For Al4Sb3As (Amm2), the share of Al replaced by In giving a maximum zone-centre vibration frequency of 300.71 cm⁻¹ within 5.00 cm⁻¹ is sought through PBEsol calculations in the unnamed plane-wave code. Runs are available at 0, 25, 50, 75 and 100 % and at no intermediate values.

We start at 50 % and obtain 315.17 cm⁻¹.
Above target after one run, the search continues at 75 %, with a result of 289.69 cm⁻¹.
Between the adjacent settings 50 % and 75 %, the results enclose the target of 300.71 cm⁻¹. Neither lies within the tolerance, however. The best available setting is 75 %, giving 289.69 cm⁻¹. A linear estimate puts the target at roughly 64 %.